Among 13 crystals that contain phosphorus, a crystal is sought whose formation energy is -0.387 eV/atom, within 0.030 eV/atom. Each candidate is calculated in turn with PBEsol, using VASP.

The table below gives the known mean atomic mass of every candidate.

| candidate | structure | mean atomic mass (u) |
|---|---|---|
| SrCo2P2 | I4/mmm | 53.5 |
| In3P2N | Cmc2_1 | 70.1 |
| Zn3BiAs2P | P-6m2 | 83.7 |
| Al2B2SbP3 | Fmm2 | 36.3 |
| Al3InSb2AsP | Cm | 68.1 |
| TaNb2P3 | C2/m | 76.6 |
| Al2B2PN3 | P3m1 | 18.6 |
| Li8Ga2Au4AsP | Pm | 68.0 |
| GaIn3AsP3 | Pmm2 | 72.8 |
| Al2Ga2As3P | Cm | 56.1 |
| Al6GaP7 | I-4m2 | 32.0 |
| Na6AsPO8 | P23 | 23.2 |
| Al3Ga3Sb5P | Cm | 77.5 |

Earlier results for crystals that contain phosphorus show that those with a higher mean atomic mass mostly have a higher formation energy. This guides the choice of candidates. For the first candidate, Al6GaP7, the formation energy is found to be -0.549 eV/atom. As the value is below the target, SrCo2P2 is tried next, having a higher mean atomic mass (53.5 u). It yields -0.906 eV/atom. The result for SrCo2P2 moved away from the target, contrary to the rule of thumb. The mean atomic mass therefore does not decide the matter alone. The search continues. As the value is below the target, GaIn3AsP3 is tried next, having a higher mean atomic mass (72.8 u). It yields -0.223 eV/atom. The last two results, joined by a straight line, point to a mean atomic mass near 68.2 u. The closest remaining candidate, Al3InSb2AsP (68.1 u), gives -0.216 eV/atom. The result for Al3InSb2AsP does not follow the rule of thumb and lies further from the target. Factors other than the mean atomic mass must matter, so the search is continued. As the value is above the target, Al2Ga2As3P is tried next, having a lower mean atomic mass (56.1 u). It yields -0.392 eV/atom. The crystal therefore meets the requirement, and the search stops after five runs.